At which strain along [0001] under uniaxial stress does ScAlInN3 (P3m1) have a band gap of 1.44 eV? Tolerance 0.01 eV. Runs use LDA in VASP. Settings are limited to 0, +1, +2 and +3 %. Other values cannot be run.

First run at 0 %: 1.58 eV.

The first run used the setting at one end of the range. Its value was too high. Only settings on one side are left, so +2 % is next. It gives 1.44 eV.

That is within the tolerance. We stop here.